This section seeks the biaxial strain in the (001) plane that brings the minimum direct gap of ZnAl2O4 (spinel) to 5.42 eV within 0.02 eV, using a series of HSE06@PBE calculations in GPAW. The crystal structures had been relaxed beforehand with PBE. The set of settings at which calculations were possible is limited to -3, -1.5, 0, +1.5 and +3 %.

A first run is made at 0 %, giving 5.68 eV.

Being too high, the first value calls for a second run, since the appropriate direction cannot be inferred from one result. At +3 %, the value is 5.43 eV. This meets the target: at +3 %, the value is 5.43 eV.